This memo records a search among 14 crystals that contain tellurium for a linear thermal expansion coefficient at 300 K of 13.20 ×10⁻⁶/K within 0.50 ×10⁻⁶/K, calculating one candidate at a time with PET-OMAD-S in UPET.

Candidate bulk moduli from earlier calculations are tabulated below.

```
candidate          bulk modulus (GPa)
ZnTe (wurtzite)                    48
Zn4TeS3 (P-43m)                    67
Ba3SrTe4 (Pm-3m)                   32
BaSr3Te4 (Pm-3m)                   34
MgZn2TeSe2 (P3m1)                  51
Zn2CdTeSe2 (P3m1)                  53
AlCuTe2 (I-42d)                    56
Zn2TeSe (P-4m2)                    55
SrCaTe2 (P4/mmm)                   40
Cd4TeSe3 (Cm)                      47
ZnBeCdTe3 (P3m1)                   47
Ca4TeSe3 (Pm-3m)                   46
Zn3BeTe4 (P-43m)                   52
K8TeSe3 (Pm-3m)                    16
```

For crystals that contain tellurium, earlier results show that those with a higher bulk modulus mostly have a smaller linear thermal expansion coefficient at 300 K. The next candidate is chosen on this basis.

Candidate 1: Zn2TeSe. Result: 7.81 ×10⁻⁶/K.

Since the value falls short of the target, Cd4TeSe3 is chosen next for its lower bulk modulus of 47 GPa. Result: 4.30 ×10⁻⁶/K.

Against the rule of thumb, Cd4TeSe3 moved the result away from the target. The bulk modulus does not determine the outcome alone. The search goes on. To raise the value, a crystal with a lower bulk modulus is taken: BaSr3Te4, at 34 GPa. Its result is 19.05 ×10⁻⁶/K.

Joining the last two results by a straight line gives a bulk modulus of roughly 39 GPa for the target. The closest candidate left is SrCaTe2, with 40 GPa. It gives 13.23 ×10⁻⁶/K.

The target of 13.20 ×10⁻⁶/K is met by this crystal, and the search stops here.